Among 9 films with (110) faces, one with an ionisation energy of 4.248 eV is sought, within 0.200 eV. The ionisation energy comes from r2SCAN+D3(BJ)-ATM runs in the unnamed code, one candidate after the other. Earlier calculations give the band gap of each candidate:

\begin{tabular}{lrrr}
\hline
candidate & crystal structure & film & band gap (eV) \\
\hline
K2NaAlF6(110) & Fm-3m & 8.6 Å & 6.3 \\
YSc4GaN6(110) & – & 9 Å, Ga at the surface & 0.8 \\
Sc4InN5(110) & I4/mmm & 6.8 Å & 1.4 \\
InAgSe2(110) & I-42d & 8.6 Å & 1.5 \\
MoO2(110) & fluorite & 8.7 Å & 0.8 \\
HfSiO4(110) & I4\_1/amd & 11.6 Å & 5.2 \\
K2O(110) & antifluorite & 4.5 Å & 1.2 \\
HC2N3(110) & Cmc2\_1 & 11.6 Å & 3.4 \\
GeO2(110) & rutile & 15.7 Å & 2.2 \\
\hline
\end{tabular}

Earlier results for films with (110) faces suggest that a larger band gap usually comes with a higher ionisation energy. The search uses this.

The first candidate is GeO2(110), with an ionisation energy of 8.148 eV.

The last result is too high. A smaller band gap points to YSc4GaN6(110) (0.8 eV), which gives 4.402 eV.

That matches 4.248 eV within the tolerance. The search stops after two runs.